Which of these 11 crystals that contain silver has a formation energy of 0.501 eV/atom, to within 0.050 eV/atom? To find out, we calculate the formation energy for one candidate at a time, using PET-MAD-S 1.6 in UPET 0.3.1. Earlier calculations give us the volume per atom of every candidate. These values are collected in the following table.

| candidate | volume per atom (Å³) |
|---|---|
| AgW3 (P2/m) | 16.221 |
| LiLa2MgAg4 (P4/mmm) | 23.487 |
| ScInAg2 (Heusler) | 19.159 |
| TiAg4Se2S2 (P-42_1m) | 23.376 |
| AgSn (NiAs type) | 23.185 |
| Mg4Ga2Ag2Se7S (Pm) | 25.215 |
| Al2CuAgTe4 (I-4) | 29.041 |
| CsRbInAgBr6 (F-43m) | 33.353 |
| Ag3Au (P4/mmm) | 17.548 |
| InCuAgPd (F-43m) | 15.975 |
| MgAlAg2 (Heusler) | 16.905 |

When we choose among the candidates, a pattern from earlier results helps. In crystals that contain silver, those with a larger volume per atom mostly have a lower formation energy.

First we take Ag3Au, for which the formation energy is −0.031 eV/atom. Since the value is too low, a crystal with a smaller volume per atom is chosen next. This is AgW3, with 16.221 Å³, and it gives 0.500 eV/atom. This matches the target of 0.501 eV/atom, so this crystal is the one we were looking for. The search took two runs.